We looked for the biaxial strain in the (100) plane that brings the volume per atom of La2Pd3Pt3 (P-4m2) to 18.137 Å³, with a tolerance of 0.030 Å³, using PBEsol in CP2K 2026.2. The calculations could be done at -2, -1, 0, +1 and +2 % only.

The run at 0 % comes out at 18.296 Å³. Since stretching a crystal usually gives it more volume and our value was too high, it made sense to try -2 % next. That run gave 17.995 Å³. A linear estimate based on the last two runs gives about -1.1 %. We ran -1 %, as close to that as possible, and obtained 18.148 Å³. That is within the tolerance, so the search stops here.